# Search over biaxial strain in its plane for a wanted film height of HfTeSe (single layer)

The question was which biaxial strain in its plane gave HfTeSe (single layer) a film height of 3.231 Å, within 0.005 Å. It was answered with calculations using PBEsol in VASP 6.6.1. Calculations could be carried out only at 0, +0.75, +1.5 and +3 %.

Starting at 0 %, the calculated value was 3.337 Å. A value that was too high came from the first run, which had used the setting at the end of the range. The search therefore continued with +1.5 % on the only side left, and this run gave 3.284 Å. A linear estimate from the last two runs put the target at about +3.00 %, so the next run was made at the nearest available setting, +3 %. It gave 3.228 Å. This met the tolerance, and no further runs were needed. In total, three runs were made.